**Finding the biaxial strain in the (001) plane that gives CeO2 (fluorite) the wanted in-plane stress**

Problem: at which biaxial strain in the (001) plane does the in-plane stress of CeO2 (fluorite) reach -3.7 GPa, to within 0.8 GPa? We answer this with LAK calculations in VASP. Keep in mind that calculations are available only at -2, -1, +1 and +2 %, so the answer has to be one of these settings.

Starting at +2 %, we find 7.4 GPa. So far the result is too high. Recall that more stretching needs more tensile stress. Following that, we try +1 % next and obtain 3.8 GPa. Drawing a straight line through the last two results, we expect the target at about -1.1 %. The nearest setting we can use is -1 %, and it gives -4.0 GPa. The result lies within the tolerance, and we are done.